Calculations with r2SCAN in the unnamed plane-wave code are used to search 10 crystals that contain germanium for one with a mean nearest-neighbour distance of 3.26 Å, within 0.03 Å. Only one candidate is calculated at a time.

For all candidates, the mean atomic mass is known in advance. The values are as follows.

\begin{tabular}{lr}
\hline
candidate & mean atomic mass (u) \\
\hline
NaZn2Ge2 (I4/mmm) & 59.80 \\
Lu2Ge2O5 (P-3m1) & 63.91 \\
Ca4GeN4 (P2\_1/c) & 32.11 \\
TiWSi2Ge2 (Amm2) & 72.19 \\
Cs2GePbI6 (Fm-3m) & 130.71 \\
ScNiGe (P-62m) & 58.76 \\
Si2Ge3SnN8 (R-3m) & 36.06 \\
ZnCdGeO4 (Pmma) & 44.92 \\
NiPd2IrGe2 (P2\_1/m) & 101.50 \\
CoNiSi2Ge2 (R3m) & 53.18 \\
\hline
\end{tabular}

Earlier results for crystals that contain germanium show that those with a higher mean atomic mass mostly have a larger mean nearest-neighbour distance. This is used to guide the choice of the next candidate. A first calculation is made for NiPd2IrGe2, giving 2.39 Å. A value below the target calls for a crystal with a higher mean atomic mass. The choice falls on Cs2GePbI6 (130.71 u), which yields 3.26 Å. This crystal is therefore the one sought, and the search is ended.